9 crystals of four elements are candidates. Target Debye temperature: 569.29 K, within 20.00 K. Each is calculated in turn with PBE in VASP. The table gives the volume per atom of each candidate, taken from earlier calculations.

```
candidate   structure  volume per atom (Å³)
NaLaSn2O6      P4/mmm                  13.6
In4SbAsP2         R3m                  29.6
Li4ZnCd3P4      P-43m                  18.3
HfTi2CN2       I4/mmm                  10.7
CsCaIBr2         Pmma                  41.7
ScAlGaN3         I4mm                  10.1
Na6SbPS8          P-4                  23.0
TiSiN2O            Cc                  14.4
GaInSbP          Pmm2                  28.1
```

The choice is guided by earlier results for crystals of four elements: where the volume per atom is larger, the Debye temperature is mostly lower. Run 1 is ScAlGaN3, with Debye temperature at 811.74 K. This is too high, so a crystal with a larger volume per atom is taken next: Na6SbPS8, whose volume per atom is 23.0 Å³. It gives 242.22 K. The last two results, joined by a straight line, reach the target at a volume per atom of approximately 15.6 Å³. The next candidate is therefore TiSiN2O (14.4 Å³), giving 556.77 K. This is the crystal sought, found after three runs.